The search varies the strain along [11-20] under uniaxial stress until the volume per atom of ZnGeO3 (R3c) matches 9.41 Å³ within 0.01 Å³, using r2SCAN in the unnamed code. Only the settings -2, -1, 0, +1 and +2 % are available for this search.

A first run at 0 % returns 9.48 Å³.
The current value is too high. It is known that stretching a crystal usually gives it more volume. This points the search to -1 %, and the run there gives 9.44 Å³.
A straight line through the last two runs reaches the target at about -1.7 %. The nearest available setting is -2 %, and it gives 9.41 Å³.
This result is close enough to 9.41 Å³, and the search ends after three runs.